## Searching films that contain scandium for a chosen density of states near the Fermi level

Which of 14 films that contain scandium gives a density of states near the Fermi level of 0.583 states/eV per atom? We accept results within 0.020 states/eV per atom. Calculations use PBEsol in GPAW 26.7.0, one candidate at a time. Earlier calculations cover the mean nearest-neighbour distance of each candidate. The values are collected in this table.

| candidate | crystal structure | film | mean nearest-neighbour distance (Å) |
|---|---|---|---|
| Li2ScAg2(110) | C2/m | 6.9 Å | 2.69 |
| MgScAg2(110) | – | 10 Å, Mg at the surface | 2.86 |
| ScCoSn(110) | Fmmm | 4.6 Å | 2.42 |
| Sc2TaN3(110) | – | 10 Å, Ta at the surface | 2.14 |
| Y2Sc3B5C5(11-20) | – | 7 Å, Y at the surface | 1.89 |
| Sc3In(111) | Cu3Au type | 5.2 Å | 3.08 |
| ScTaB2(100) | Pmn2_1 | 7.8 Å | 2.06 |
| Sc2In(10-10) | P6_3/mmc | 8.6 Å | 2.92 |
| Sc2Pt3Si2(010) | – | 9 Å, Sc at the surface | 2.53 |
| LuScPt3Si2(010) | – | 9 Å, Lu at the surface | 2.53 |
| ScAgGe(10-10) | P-62m | 7.9 Å | 2.66 |
| ScInCu2(110) | Heusler | 8.9 Å | 2.70 |
| ScRu(110) | CsCl type | 11.2 Å | 2.70 |
| ScS(001) | rock salt | 7.7 Å | 2.49 |

Earlier results for films that contain scandium show a trend. Those with a larger mean nearest-neighbour distance mostly have a higher density of states near the Fermi level. We use this to guide the choice.

The first candidate is Sc2In(10-10). Its density of states near the Fermi level comes out as 0.977 states/eV per atom. The result is above the target. The next candidate should have a smaller mean nearest-neighbour distance. We take Sc2Pt3Si2(010), whose mean nearest-neighbour distance is 2.53 Å, and get 0.485 states/eV per atom. A straight line through the last two points hits the target near a mean nearest-neighbour distance of 2.61 Å. The best remaining match is ScAgGe(10-10), at 2.66 Å. Its result is 0.528 states/eV per atom. From a linear estimate, the target sits at a mean nearest-neighbour distance of about 2.83 Å. MgScAg2(110) (2.86 Å) is the closest candidate left. We get 0.595 states/eV per atom. This is the crystal the search was after. It took four runs to find it.